**Locating a crystal of specified band gap among crystals of space group P2_1/m**

Which of 11 crystals of space group P2_1/m has a band gap of 1.5 eV, within 0.1 eV? The band gap is calculated for one candidate at a time with SCAN in VASP. The calculations start from structures relaxed beforehand with r2SCAN.

The mean atomic mass of each candidate is already known and is listed below.

| candidate | mean atomic mass (u) |
|---|---|
| NaHO | 13 |
| Hf2N2O | 80 |
| Ta3NbC2 | 110 |
| BaSb2 | 127 |
| Ge2SnN4 | 46 |
| ZrTiO4 | 34 |
| TiTaSi2 | 71 |
| MgCuO2 | 30 |
| BaTeO3 | 63 |
| Si3Ge | 39 |
| Nb2Se3 | 85 |

Within crystals of space group P2_1/m, earlier work shows that a smaller band gap is mostly found together with a higher mean atomic mass, and candidates are chosen accordingly.

Starting with Nb2Se3, one obtains 0.0 eV. The result falls short of the target. The next candidate is therefore Ge2SnN4, whose mean atomic mass is lower at 46 u, and it yields 1.5 eV. This crystal meets the target within the tolerance and is the one sought, found after two runs.